## On the thickness of a hydrogen-capped film with (110) faces required for a prescribed ionisation energy of SiC (zinc blende)

Using VASP 6.6.1 at the PBE+D3(BJ) level, we search for the thickness of a hydrogen-capped film with (110) faces at which the ionisation energy of SiC (zinc blende) equals 5.123 eV within 0.007 eV. All calculations were performed on structures previously relaxed at the LDA level. Calculations could be carried out only at 4.6, 6.1, 7.7 and 9.2 Å.

The first run, at 6.1 Å, gives 5.167 eV.

The result exceeds the target. As the direction of the dependence is not yet known, a further run at 7.7 Å is performed, yielding 5.124 eV.

This falls within the tolerance, and the search is accordingly concluded.